Which of 10 elemental crystals has a Young's modulus of 100 GPa, within 6 GPa? The Young's modulus is calculated with PW91 in VASP, one candidate at a time. For each candidate, the volume per atom comes from earlier calculations. They are listed below.

```json
[
  {"candidate": "Si", "structure": "diamond", "volume per atom (Å³)": 20.44},
  {"candidate": "Ge", "structure": "P4_32_12", "volume per atom (Å³)": 21.76},
  {"candidate": "Ge", "structure": "diamond", "volume per atom (Å³)": 24.13},
  {"candidate": "Pd", "structure": "fcc", "volume per atom (Å³)": 15.35},
  {"candidate": "Ba", "structure": "bcc", "volume per atom (Å³)": 62.57},
  {"candidate": "Si", "structure": "P6_3/mmc", "volume per atom (Å³)": 20.43},
  {"candidate": "Cs", "structure": "bcc", "volume per atom (Å³)": 115.39},
  {"candidate": "K", "structure": "bcc", "volume per atom (Å³)": 73.51},
  {"candidate": "Cu", "structure": "fcc", "volume per atom (Å³)": 12.01},
  {"candidate": "Ir", "structure": "fcc", "volume per atom (Å³)": 14.66}
]
```

Past calculations on elemental crystals point to a trend. A larger volume per atom mostly comes with a lower Young's modulus. This guides the choice of candidates.

We start with Si (P6_3/mmc). The calculation gives 151 GPa. This is above the target. A candidate with a larger volume per atom should help, and Ge (P4_32_12) has one, at 21.76 Å³. Its result is 98 GPa. That result is close enough to the target of 100 GPa. The search ends with this crystal.